This part concerns ZnS (zinc blende). Using r2SCAN calculations in GPAW, I search for the thickness of a film with (110) faces at which its minimum direct gap is 3.35 eV, give or take 0.02 eV. I have set up calculations at 3.9, 7.7, 11.6 and 15.4 Å only. Settings between these values are not possible.

I started at 11.6 Å, which gives 2.92 eV. That is too low, but from one run I cannot yet say which way the setting should change. A second run at 7.7 Å gives 3.01 eV. The result is still short of the target, so I went further, to 3.9 Å. The result there is 3.34 eV. That is close enough to the target of 3.35 eV, and the search ends here.